This search goes through 9 films that contain oxygen to find one with an electron affinity of 3.418 eV, within 0.100 eV. Candidates are calculated one by one with LDA, using the unnamed code. Each candidate's mean nearest-neighbour distance is known from earlier calculations. The values are:

```
candidate       crystal structure    film  mean nearest-neighbour distance (Å)
SnSiO4(010)                  Cmmm  12.7 Å                                 1.83
La2YScO6(010)                  Cm   7.5 Å                                 2.10
CdO(10-10)               wurtzite  12.4 Å                                 2.11
ScInO3(0001)                  R-3  14.2 Å                                 2.04
YBiTeO2(100)                 I4mm   7.8 Å                                 2.33
MnO2(100)                    Pnma   4.5 Å                                 1.78
ZrTi3O8(010)                 Cmmm   9.8 Å                                 1.89
Sr2ZrTiO6(100)               I4/m  11.1 Å                                 2.03
SiGeN2O(100)                 P2_1   4.8 Å                                 1.64
```

The choice is guided by earlier results for films that contain oxygen. In these, the crystals with a larger mean nearest-neighbour distance mostly have a smaller electron affinity.

Candidate 1 is ZrTi3O8(010), with a calculated electron affinity of 5.787 eV.

The result is above the target. The next choice is a crystal with a larger mean nearest-neighbour distance: La2YScO6(010), at 2.10 Å. It gives 1.517 eV.

Linear estimate from the last two results: mean nearest-neighbour distance about 2.01 Å. The nearest remaining candidate, Sr2ZrTiO6(100) at 2.03 Å, gives 3.422 eV.

The result lies within the tolerance around the target, which makes this crystal the answer to the search.